### Strain along [110] under uniaxial stress and the volume per atom of ScN (rock salt)

Calculations with PET-MAD-S 1.6 in UPET 0.3.1 are used to identify the strain along [110] under uniaxial stress that brings the volume per atom of ScN (rock salt) to 11.321 Å³, within 0.010 Å³. Calculations can be performed only at the following settings: 0, +0.8, +1.6 and +2.4 %.

A first calculation is carried out at 0 % and returns 11.232 Å³. The result so far is too low. The relation that stretching a crystal usually gives it more volume determines the side on which the search continues, and the calculation at +1.6 % yields 11.349 Å³. The target is enclosed by the values obtained at 0 % and +1.6 %. A run at +0.8 %, situated between the two, produces 11.289 Å³. The search ends without a setting that meets the tolerance. The target of 11.321 Å³ falls between the values obtained for +0.8 % and +1.6 %, two neighbouring settings, and the nearer result is that of +1.6 %, namely 11.349 Å³. Interpolating linearly between them gives an estimate of about +1.23 %.